### Search among crystals of three elements for a wanted mean nearest-neighbour distance

Calculations with r2SCAN in the unnamed plane-wave code were run one candidate at a time to find which of 10 crystals of three elements had a mean nearest-neighbour distance of 2.5324 Å, within 0.0300 Å.

For all candidates, the mean atomic mass was available in advance, as listed in the following table.

```
candidate         mean atomic mass (u)
InFe2Pb (Imm2)                  108.43
NbSbO4 (Pnna)                    46.44
PdSnBr6 (R-3)                    88.07
TaSi5Ge6 (C2)                    63.10
ZrHf3N4 (Pm-3m)                  85.34
Zr2HfN4 (I-42d)                  59.57
Zn2CdSb2 (P-3m1)                 97.34
LaAgO2 (R-3m)                    69.69
Y2InN3 (P4/mmm)                  55.78
LiCr3O8 (Pnnm)                   24.24
```

The choice of the next candidate followed earlier results for crystals of three elements, in which a higher mean atomic mass was mostly accompanied by a larger mean nearest-neighbour distance.

First, Zr2HfN4 was calculated, giving a mean nearest-neighbour distance of 2.0554 Å. The result was below the target, and we moved to a higher mean atomic mass with Zn2CdSb2 (97.34 u), which gave 2.7958 Å. The last two results, joined by a straight line, suggested a mean atomic mass of about 83.90 u. The next run was therefore for ZrHf3N4, at 85.34 u, and gave 2.2704 Å. A linear estimate based on the last two results gave a mean atomic mass of about 91.32 u. PdSnBr6, with 88.07 u, came nearest of the candidates left and gave 2.6058 Å. No crystal was found. The guiding rule, together with the values obtained so far, narrowed the expected mean atomic mass to the range from 85.34 u to 88.07 u, yet no candidate left untried lay within it. The nearest value came from PdSnBr6, which gave 2.6058 Å.